Worked exercise: searching crystals of three elements for a given effective hole mass

The task is to find, among 10 crystals of three elements, one whose effective hole mass is 0.85 mₑ to within 0.07 mₑ. Each candidate is calculated in turn with vdW-DF-C09 in SIESTA. The crystal structures used here had been relaxed beforehand with PBE.

For each candidate, the band gap is available from earlier calculations, as listed here.

```
candidate         band gap (eV)
NbBiO4 (P-4m2)              0.4
ZrHf3S8 (P-4m2)             0.6
ZrSi3O8 (R3m)               4.6
MgZn3O4 (P3m1)              1.2
Ga5As3P2 (I-4m2)            0.6
Hf3TiS8 (P-4m2)             0.3
Si3SnO8 (R3m)               3.0
MgZn2O3 (P3m1)              1.3
YNbO4 (Cmmm)                2.1
Si3GeO8 (R3m)               4.6
```

For crystals of three elements, earlier results suggest that the effective hole mass tends to be larger when the band gap is larger. We let this guide the search.

The first candidate is Hf3TiS8, and its effective hole mass comes out as 0.28 mₑ.

We are below the target, so we move to MgZn2O3, with a larger band gap of 1.3 eV. Its result is 0.81 mₑ.

Since this crystal meets the target, the search is finished after two runs.